## Which of the films that contain selenium has the desired band gap?

Out of 11 films that contain selenium, we look for a crystal whose band gap comes to 2.3 eV, allowing 0.1 eV. Its band gap is computed candidate by candidate with r2SCAN in GPAW. Each candidate's mean nearest-neighbour distance is available from earlier calculations, and the table that follows sets these values side by side.

| candidate | crystal structure | film | mean nearest-neighbour distance (Å) |
|---|---|---|---|
| Cd2TeSe(100) | Pmn2_1 | 4.4 Å | 2.63 |
| HfSiSe(100) | P4/nmm | 5.4 Å | 2.65 |
| Zn2TeSe(11-20) | P3m1 | 4.2 Å | 2.42 |
| InAgSe2(11-20) | P3m1 | 6.4 Å | 2.55 |
| ZnCd2TeSe2(11-20) | P3m1 | 4.4 Å | 2.51 |
| MgSe(11-20) | wurtzite | 4.2 Å | 2.50 |
| CaSe(110) | rock salt | 10.4 Å | 2.90 |
| Cd2SeS(100) | Pmn2_1 | 8.4 Å | 2.52 |
| MgCdSeS(11-20) | P3m1 | 6.3 Å | 2.46 |
| TeSe(010) | – | 9 Å, Se at the surface | 2.60 |
| SrMgSe2(110) | P4/mmm | 5.9 Å | 2.77 |

In earlier results for films that contain selenium, a larger mean nearest-neighbour distance has mostly been accompanied by a smaller band gap. We use this trend to decide which of the candidates to examine.

For the first candidate, HfSiSe(100), the band gap is found to be 0.0 eV. Because the last value is too low, the next candidate should have a smaller mean nearest-neighbour distance. Zn2TeSe(11-20), at 2.42 Å, is chosen and yields 3.2 eV. That result is too high, so a crystal with a larger mean nearest-neighbour distance comes next: Cd2SeS(100), whose mean nearest-neighbour distance is 2.52 Å. It gives 1.9 eV. A straight line through the last two results puts the target at a mean nearest-neighbour distance of about 2.49 Å. Of the candidates left, MgSe(11-20) comes nearest, at 2.50 Å, and it gives 3.7 eV. Being above the target, the result points toward a larger mean nearest-neighbour distance, so we calculate ZnCd2TeSe2(11-20) (2.51 Å) and find 2.4 eV. With that, the search is over, since this crystal matches the target within the tolerance after five runs.